## Biaxial strain in the (001) plane as a means to set the in-plane stress of ScAlO3 (C2/m)

At which biaxial strain in the (001) plane does the in-plane stress of ScAlO3 (C2/m) reach 2.07 GPa, within 0.50 GPa? We answer this with PET-OMat-S calculations in UPET 0.3.1. Calculations are available only at -1.5, -0.75, +0.75 and +1.5 %.

A first calculation at -1.5 % yields -5.21 GPa. Because more stretching needs more tensile stress, a value that is too low points to -0.75 %. It gives -2.57 GPa.

Linear estimation puts the target at about +0.57 %. The nearest setting available is +0.75 %, giving 2.41 GPa. The result lies within tolerance, so the search stops after three runs.